Finding the share of Sn replaced by Ca that gives SnSe (rock salt) a chosen mean nearest-neighbour distance

The task here is to find the share of Sn replaced by Ca that brings the mean nearest-neighbour distance of SnSe (rock salt) to 3.000 Å, with a tolerance of 0.002 Å. The answer comes from calculations with HSE06 using VASP. Calculations are available only at the following settings: 0, 25, 50, 75 and 100 %.

The first run, at 50 %, gives 2.992 Å. Too low, then. One result alone does not show the direction, so the next run is at 25 %. The result is 2.999 Å. This lies close enough to the target, and we stop here.